The question is at which pressure the band gap of Cs3Sb2Cl9 (P321) reaches 2.099 eV, within 0.030 eV. Calculations with rev-vdW-DF2 in VASP answer it. The structures used here come from an earlier relaxation with PBEsol. Runs are available only at 0, 2, 4, 6 and 8 GPa.

At 0 GPa, the first run gives 2.249 eV.

The starting setting was the most extreme one available. Its value exceeded the target. Settings on the far side do not exist, so the search moved the other way. With 2 GPa, the value is 2.092 eV.

This is within the tolerance of the target, so the search stops.